Among 12 films that contain oxygen, the one with an ionisation energy of 5.46 eV, within 0.20 eV, is sought. The ionisation energy is calculated for one candidate at a time, with HSE06@PBE in GPAW 26.7.0. Before these calculations, the structures had been relaxed with PBE.

For each candidate, band gap has already been calculated. The results are given in the table.

| candidate | crystal structure | film | band gap (eV) |
|---|---|---|---|
| SnPbO2(11-20) | R3m | 5.7 Å | 1.7 |
| Nb2O5(100) | C2/m | 6.5 Å | 4.0 |
| LiAlO2(001) | P4_12_12 | 9.4 Å | 5.5 |
| LaBO3(010) | P2_1/m | 5.1 Å | 5.9 |
| ZrSO(001) | P2_13 | 8.6 Å | 3.3 |
| Mg2ZnO3(001) | Immm | 9.1 Å | 3.0 |
| SiGeO4(010) | P2_1/c | 6.6 Å | 4.6 |
| Bi2SeO2(101) | I4/mmm | 7.5 Å | 2.5 |
| YNbO4(001) | P2/c | 8.0 Å | 5.6 |
| AlGaTeO6(100) | P-42_1m | 6.9 Å | 2.8 |
| BaSrO2(11-20) | R-3m | 5.7 Å | 2.3 |
| HfO2(100) | Pca2_1 | 13.2 Å | 5.9 |

Earlier results are available for films that contain oxygen. They show that those with a larger band gap mostly have a higher ionisation energy, and the candidates are chosen accordingly.

A first calculation is made for BaSrO2(11-20). It gives 3.78 eV. The result is too low. A larger band gap is therefore sought. Nb2O5(100) is chosen (4.0 eV), and it gives 7.07 eV. A straight line through the last two results puts the target at a band gap of about 3.2 eV. Of the crystals left, ZrSO(001) comes nearest, with 3.3 eV. It gives 5.67 eV. The target is placed at a band gap of about 3.2 eV by a straight line. The nearest candidate left is Mg2ZnO3(001), with 3.0 eV. It gives 5.79 eV. Against the rule of thumb, Mg2ZnO3(001) led away from the target. Clearly, the band gap does not decide everything. Further candidates are tried. To bring the result down, AlGaTeO6(100) was taken next, as its band gap of 2.8 eV is smaller. It gave 9.10 eV. The rule of thumb fails for AlGaTeO6(100). Its result lies further from the target. The band gap alone is not enough. The search proceeds. To bring the result down, Bi2SeO2(101) is calculated next, with a smaller band gap of 2.5 eV. It gives 5.36 eV. The target of 5.46 eV is met by this crystal. The search stops here.